Search for the biaxial strain in the (0001) plane that yields a target effective electron mass in Ga2SeS (R3m)

The biaxial strain in the (0001) plane required for the effective electron mass of Ga2SeS (R3m) to reach 0.178 mₑ, within a tolerance of 0.003 mₑ, is located by a series of r2SCAN+D4 runs in VASP. No settings other than -1, 0, +1 and +2 % were available for the calculations.

A value of 0.404 mₑ results from the initial calculation at 0 %. Since the value is too high and its dependence on the setting is not yet known, a run at +1 % is added, giving 0.186 mₑ. The direction is confirmed but the distance is too short, so the next run is placed at +2 %. It results in 0.178 mₑ. This result is within the tolerance, so the search was concluded.